# Notes on share of Ni replaced by Al and the target lattice parameter c of NiCuO2 (R-3m)

The lattice parameter c of NiCuO2 (R-3m) should come to 5.869 Å (tolerance 0.001 Å). The share of Ni replaced by Al is varied, and each setting is calculated with r2SCAN in the unnamed code. The available settings are 0, 33.3, 66.7 and 100 %, and no others can be run.

The first setting tried is 0 %, which gives 5.857 Å. Too low on the first run, which already used an extreme setting. The remaining choices all lie on one side. Trying 33.3 %: 5.858 Å. Continuing past the last setting, 100 % is tried and yields 5.882 Å. On a linear estimate the target lies at about 64 %. The closest setting that can be run is 66.7 %: 5.869 Å. Target reached, and the search ends after four runs.